Volume per atom needed to reach a target pressure in SnSe (rock salt)

Using revPBE in VASP, we determine at which volume per atom the pressure of SnSe (rock salt) comes to 0.0 GPa, within 0.3 GPa. The data set covers the settings 25.636, 26.18, 26.726, 27.271, 27.816, 28.362 and 28.907 Å³ and no others.

A first calculation at 26.18 Å³ yields 4.5 GPa. The value so far is too high. Since a smaller volume means a higher pressure, the next setting to try is 26.726 Å³, which gives 3.2 GPa. A linear estimate from the last two results puts the target near 28.07 Å³. We run the closest available setting, 27.816 Å³, and obtain 1.1 GPa. Drawing a straight line through the last two points gives about 28.39 Å³ for the target. The nearest setting we can use is 28.362 Å³. It gives 0.1 GPa. This is close enough to 0.0 GPa to stop, after four runs in total.

The following table gathers the runs from the text above, kept in the order in which they were done.

```
volume per atom (Å³),pressure (GPa)
26.18,4.5
26.726,3.2
27.816,1.1
28.362,0.1
```